Goal: find the biaxial strain in the (0001) plane at which the in-plane stress of WMo3Se4S4 (P3m1) reaches −5.49 GPa, within 0.50 GPa. Calculated with r2SCAN+D3(BJ) in VASP 6.6.1. We can compute at -2, -1, +1 and +2 % and at no other settings.

At +1 % the value is 2.54 GPa. The result is too high. From physics, more stretching needs more tensile stress. So the search goes to −2 %. It gives −5.61 GPa. Target met. −2 % gives −5.61 GPa. Total: two runs.